**Searching among crystals of space group C222 for a target formation energy**

This section seeks, among 11 crystals of space group C222, one whose formation energy is -0.444 eV/atom within 0.090 eV/atom. Each candidate is calculated in turn with PBEsol in GPAW 26.7.0. Earlier calculations give the mean nearest-neighbour distance of each candidate, as listed below.

| candidate | mean nearest-neighbour distance (Å) |
|---|---|
| Al4Ni2W3 | 2.53 |
| GeC2O6 | 1.42 |
| ZrSi3O8 | 1.81 |
| AlPd2Ge | 2.54 |
| Zn2CdTe3 | 2.68 |
| Si2CO6 | 1.49 |
| AgAuSn8 | 2.86 |
| Al3AsP2 | 2.39 |
| NiAgSn8 | 2.71 |
| Fe2TeSe | 2.37 |
| Ti2WSi6 | 2.53 |

For crystals of space group C222, earlier results indicate that a larger mean nearest-neighbour distance usually comes with a higher formation energy. The search uses this as a guide.

With GeC2O6 as the first candidate, the result is -0.977 eV/atom. With the value too low, ZrSi3O8 follows, having a larger mean nearest-neighbour distance of 1.81 Å. It gives -2.727 eV/atom. Contrary to expectation, the value for ZrSi3O8 moves away from the target. Clearly mean nearest-neighbour distance is not the only factor, and the search continues. Next comes NiAgSn8, chosen for its larger mean nearest-neighbour distance of 2.71 Å because the last result was too low, and it yields -0.092 eV/atom. A straight line through the last two results puts the target at a mean nearest-neighbour distance of about 2.59 Å. Of the candidates left, AlPd2Ge comes nearest at 2.54 Å, and it gives -0.445 eV/atom. The tolerance is satisfied, which identifies this crystal as the one the search was looking for.